Goal: among 8 crystals that contain strontium, find one with a c-axis product of resistivity and mean free path of 59.1 ×10⁻¹⁶ Ω m² within 1.0 ×10⁻¹⁶ Ω m². Each candidate is calculated in turn with PBE using VASP.

Earlier calculations give the volume per atom of each candidate:

\begin{tabular}{lr}
\hline
candidate & volume per atom (Å³) \\
\hline
SrCo2P2 (I4/mmm) & 16.643 \\
SrAl2Si2 (P-3m1) & 22.791 \\
SrAl4 (I4/mmm) & 22.363 \\
SrRu2As2 (I4/mmm) & 20.088 \\
SrGa2 (P6/mmm) & 26.324 \\
SrRh2P2 (I4/mmm) & 18.658 \\
SrCo2As2 (I4/mmm) & 18.366 \\
SrSi2 (CdI2 type) & 23.680 \\
\hline
\end{tabular}

Earlier results for crystals that contain strontium show that those with a larger volume per atom mostly have a larger c-axis product of resistivity and mean free path. This guides the choice. For SrCo2P2, the first candidate, the c-axis product of resistivity and mean free path is 23.5 ×10⁻¹⁶ Ω m². Since the result falls short of the target, SrRh2P2 follows, with a larger volume per atom of 18.658 Å³, and yields 16.4 ×10⁻¹⁶ Ω m². This time the rule fails: SrRh2P2 moves away from the target, so more than volume per atom is at play. The search proceeds. Since the result falls short of the target, SrRu2As2 follows, with a larger volume per atom of 20.088 Å³, and yields 22.0 ×10⁻¹⁶ Ω m². With the value too low, SrAl4 is tried next for its larger volume per atom of 22.363 Å³. Result: 58.4 ×10⁻¹⁶ Ω m². This is the crystal that was looked for. It meets 59.1 ×10⁻¹⁶ Ω m², and the search needed four runs.